### Finding the biaxial strain in the (001) plane that gives ScN (rock salt) a chosen density

Calculations with PET-MAD-S 1.6, run in UPET 0.3.1, can tell us at which biaxial strain in the (001) plane the density of ScN (rock salt) comes to 4.20 g/cm³, within a tolerance of 0.01 g/cm³. Only the following settings can be computed: 0, +0.8, +1.6 and +2.4 %.

The first run, at 0 %, gives 4.36 g/cm³. With the current result too high, physics offers a clear hint: stretching a crystal usually lowers its density. Following that hint, the search moves to +0.8 %, which gives 4.31 g/cm³.

If the result changed in a straight line, the target would lie at about +2.56 %. The run at +2.4 %, the nearest available setting, gives 4.20 g/cm³. This result is within the tolerance, which brings the search to an end.

For reference, all the runs mentioned so far are collected here in the order they were made.

| strain (%) | density (g/cm³) |
|---|---|
| 0 | 4.36 |
| 0.8 | 4.31 |
| 2.4 | 4.20 |